The shear modulus of Ge (diamond) is to be brought to 309 GPa, within 20 GPa, by choosing the share of Ge replaced by C. Each run is a PET-OMAD-S calculation in UPET. Restrict the search to 0, 37.5, 50, 87.5 and 100 %, since these are the only settings at which runs can be carried out.

At 37.5 % the result is 88 GPa. The value is below the target. With a single run the direction is unknown, so we try 0 %, which gives 39 GPa. That was the wrong way. Going to the other side, at 50 %, gives 142 GPa. Since the last step did not go far enough, 100 % is tried next, giving 471 GPa. A linear estimate from the last two runs puts the target near 75 %. We take the closest setting, 87.5 %, and obtain 300 GPa. That lies within the tolerance, and the search is complete after five runs.